The aim was to find which of 11 crystals of four elements had a formation energy of -0.57 eV/atom, within 0.08 eV/atom. The formation energy was calculated for one candidate at a time with PBEsol in the unnamed plane-wave code.

Known values of the mean atomic mass for the candidates were as follows:

```
candidate	mean atomic mass (u)
Ba2ZrTiO6 (P4mm)	50.97
AlIn3Tl2Sb6 (C222)	125.90
Zn3Cd2SeS4 (I-4m2)	62.82
AlGa4SbAs4 (Cm)	72.73
NaMgGaO3 (C2/c)	27.50
Fe4Co6NiPt (Fmm2)	69.23
AlGa3Sb2N2 (Cm)	63.46
Zn2Ni2BiAs (P4mm)	88.67
Ni4PtRuSi6 (I-42m)	58.29
Ca6PbBiN2 (Fm-3m)	68.47
Li5ZrAs2N (P4/mmm)	32.20
```

Among crystals of four elements, earlier results had shown that the formation energy was mostly higher where the mean atomic mass was higher. The candidates were picked with this in mind.

The search began with Ba2ZrTiO6, which gave -3.29 eV/atom.

Since the value fell short of the target, AlIn3Tl2Sb6, with its higher mean atomic mass of 125.90 u, was taken next, giving 0.01 eV/atom.

Since the value exceeded the target, Zn2Ni2BiAs, with its lower mean atomic mass of 88.67 u, was taken next, giving -0.05 eV/atom.

This was too high, so a crystal with a lower mean atomic mass came next: AlGa4SbAs4, whose mean atomic mass was 72.73 u. It gave -0.28 eV/atom.

A linear estimate from the last two results pointed to a mean atomic mass of about 52.63 u. The nearest remaining candidate was Ni4PtRuSi6 (58.29 u), which gave -0.35 eV/atom.

Search stopped after five runs. The results and the guiding rule placed the mean atomic mass of the wanted crystal between 50.97 u and 58.29 u. No candidate left untried had a mean atomic mass in that interval. Closest result: Ni4PtRuSi6, with -0.35 eV/atom.